Which of 15 crystals of space group C2/c has a formation energy of -0.776 eV/atom, within 0.100 eV/atom? The formation energy is calculated for one candidate at a time with r2SCAN in VASP 6.6.1.

The table lists the mean nearest-neighbour distance of every candidate, taken from earlier calculations.

| candidate | mean nearest-neighbour distance (Å) |
|---|---|
| Hf4CN3 | 2.25 |
| Pd3Ir | 2.69 |
| CoPd3 | 2.66 |
| Mg3Al2N4 | 1.97 |
| LaYSi2O7 | 1.75 |
| Sr2MnO3 | 2.16 |
| Sc2Ge2O7 | 1.81 |
| YGa2N3 | 2.09 |
| Mg2SeS | 2.62 |
| Y2Ge2O7 | 1.84 |
| Al2Si2O7 | 1.64 |
| NaCdBO3 | 1.72 |
| AgSbS2 | 2.46 |
| YAl2N3 | 2.02 |
| AgAuPt | 2.82 |

Trend from earlier results, limited to crystals of space group C2/c: larger mean nearest-neighbour distance, mostly higher formation energy. Candidates are picked accordingly.

The search starts with CoPd3, which gives -0.009 eV/atom. Too high. The next choice is AgSbS2, whose mean nearest-neighbour distance is smaller at 2.46 Å. It yields -0.271 eV/atom. A straight line through the last two results puts the target at a mean nearest-neighbour distance of about 2.07 Å. Of the remaining candidates, YGa2N3 comes nearest, with 2.09 Å. It gives -0.720 eV/atom. The target value -0.776 eV/atom is met by this crystal, and the search stops.